Search for a wanted formation energy among crystals of space group Fm-3m

We look for a crystal with a formation energy of -2.751 eV/atom, within 0.100 eV/atom, among 14 crystals of space group Fm-3m. Candidates are calculated one at a time with PBEsol, using VASP 6.6.1.

Earlier calculations give the mean nearest-neighbour distance of each candidate, as listed below.

```json
[
  {"candidate": "Sr2HfPbO6", "mean nearest-neighbour distance (Å)": 2.22},
  {"candidate": "K2TaNbO6", "mean nearest-neighbour distance (Å)": 2.16},
  {"candidate": "Sr2CrFeSe6", "mean nearest-neighbour distance (Å)": 2.62},
  {"candidate": "Cs2GaAuCl6", "mean nearest-neighbour distance (Å)": 2.67},
  {"candidate": "Ba2CaWO6", "mean nearest-neighbour distance (Å)": 2.17},
  {"candidate": "K2GaAgCl6", "mean nearest-neighbour distance (Å)": 2.63},
  {"candidate": "Sr3Ga", "mean nearest-neighbour distance (Å)": 3.60},
  {"candidate": "CaPb2TeO6", "mean nearest-neighbour distance (Å)": 2.15},
  {"candidate": "K2AgMoBr6", "mean nearest-neighbour distance (Å)": 2.83},
  {"candidate": "LuYF6", "mean nearest-neighbour distance (Å)": 2.14},
  {"candidate": "Cs2ScInH6", "mean nearest-neighbour distance (Å)": 2.30},
  {"candidate": "TaFePb2O6", "mean nearest-neighbour distance (Å)": 2.15},
  {"candidate": "Cs2LiSbI6", "mean nearest-neighbour distance (Å)": 3.17},
  {"candidate": "Cs2NaGaF6", "mean nearest-neighbour distance (Å)": 2.20}
]
```

For crystals of space group Fm-3m, earlier results indicate that the formation energy is mostly higher where the mean nearest-neighbour distance is larger. The choice of candidates follows this trend. The search begins with Ba2CaWO6. Its formation energy is -2.894 eV/atom. The result is below the target. We therefore move to a crystal with a larger mean nearest-neighbour distance, namely Sr2HfPbO6 (2.22 Å), which gives -2.596 eV/atom. The result is above the target. We therefore move to a crystal with a smaller mean nearest-neighbour distance, namely Cs2NaGaF6 (2.20 Å), which gives -2.836 eV/atom. This is the crystal the search was looking for.